This workflow looks for the share of Ti replaced by Hf that brings the band gap of TiO2 (P4_2/mnm) to 2.37 eV, with a tolerance of 0.08 eV. The calculations use PBE in CP2K. Before these calculations, the structures had been relaxed with a different method, PBEsol. The set of settings for which runs can be carried out is fixed to 0, 25, 50, 75 and 100 %.

The first run, at 100 %, gives 4.02 eV. The first run used the setting at one end of the available range, and its result was too high. Only settings on one side of it remain, so the next run uses 75 %, which gives 2.56 eV. The direction was right, and the next run goes further along it, to 50 %. The result there is 2.36 eV. With this result inside the tolerance, the workflow stops, having used three runs in total.